## Band gap among crystals of four elements

The aim is to identify, among 9 crystals of four elements, a crystal with a band gap within 0.20 eV of 3.31 eV. The band gap is obtained with LDA in GPAW 26.7.0 for a single candidate at a time. The crystal structures had previously been relaxed with r2SCAN, and these calculations were made on the relaxed structures. Known in advance for all candidates is the mean atomic mass, as listed here:

```
candidate    structure  mean atomic mass (u)
AlIn3B2N6           Cm                    40
Ta4V6SiGe        P-3m1                    94
Li2MgC2O6          R-3                    14
Ge2Sb2Te3S2         Cm                    93
AlIn3Sb2P2        Cmm2                    85
Sc2TaNbO8           Cm                    41
CrWMoN3           P3m1                    62
Sr2LaNbO6        Fm-3m                    50
NaLiMg2F6         Amm2                    19
```

For crystals of four elements, previous results indicate that the band gap is mostly smaller where the mean atomic mass is higher. The choice of the next candidate is based on this trend.

1. The search begins with Li2MgC2O6. Its band gap is calculated to be 4.40 eV.
2. This is too high, so a crystal with a higher mean atomic mass is taken next: NaLiMg2F6, whose mean atomic mass is 19 u. It gives 6.90 eV.
3. For NaLiMg2F6, the value departs from the target rather than approaching it, which shows that the mean atomic mass is not all that matters. The search goes on. As the result exceeds the target, the next candidate should have a higher mean atomic mass. Sr2LaNbO6, with 50 u, gives 3.06 eV.
4. Drawing a straight line through the last two points, one expects the target at a mean atomic mass of roughly 48 u. Sc2TaNbO8, with 41 u, lies nearest to this and yields 3.28 eV.

This crystal is the one sought, and the search concludes after four runs.